Which of 14 crystals of three elements has a Debye temperature of 170.66 K, within 10.00 K? We calculate the Debye temperature one candidate at a time with PBEsol in Quantum ESPRESSO 7.5.

The candidates and their mean nearest-neighbour distances, known from earlier calculations, appear in the table.

```
candidate                  mean nearest-neighbour distance (Å)
Hf3CuN4 (Pm-3m)                                          2.224
LiInSn (half-Heusler)                                    2.883
SrMoO4 (I4_1/a)                                          1.906
RbMnF3 (cubic perovskite)                                2.278
NaLiBr2 (P4/mmm)                                         2.853
Ba3ZnCd2 (P-3m1)                                         3.537
Ca4TeS3 (Pm-3m)                                          2.914
SnSiO4 (F-43m)                                           1.663
MgCd2Te3 (I-4m2)                                         2.800
InAlN2 (R3m)                                             1.951
HfAlCu2 (Heusler)                                        2.655
HgCdTe2 (R3m)                                            2.819
YNbO4 (P2/c)                                             1.967
NbRhSi (half-Heusler)                                    2.531
```

Earlier results for crystals of three elements show that those with a larger mean nearest-neighbour distance mostly have a lower Debye temperature, and this guides the choice.

The first candidate is Hf3CuN4, and its Debye temperature comes out at 524.15 K. The result is too high, so we move to a crystal with a larger mean nearest-neighbour distance: Ba3ZnCd2, with 3.537 Å. It gives 166.65 K. With this result the crystal matches 170.66 K, and the search stops after two runs.